Using CP2K 2026.2 with PBE, I determine at which biaxial strain in its plane the film height of MoTe2 (single layer) is 4.097 Å, to within 0.008 Å. The set of settings I can compute is fixed to 0, +1.5, +3 and +6 %, and no other setting can be checked.

The first run, at +1.5 %, gives 4.133 Å. With the value above the target and only one run done, I probe at 0 %. The result is 4.172 Å.

I estimate the target at about +2.9 % with a straight line through the previous two runs. Running at +3 %, the nearest setting, I obtain 4.095 Å. With this the target is met, and I close the search after three runs.